## Finding the biaxial strain in the (001) plane at which Hf3CoNiSi3 (Amm2) attains a chosen in-plane stress

The aim here is to find at which biaxial strain in the (001) plane the in-plane stress of Hf3CoNiSi3 (Amm2) comes to −2.293 GPa, within 0.400 GPa. I answer this with PBE calculations in VASP. Calculations can be carried out only at the following settings: -1.6, -0.8, +0.8 and +1.6 %.

I began at +1.6 % and obtained 3.347 GPa. The value obtained so far was too high. Since more stretching needs more tensile stress, I chose −0.8 % as the next setting, which gave −2.364 GPa. This lies within the tolerance around the target of −2.293 GPa, so I ended the search after two runs.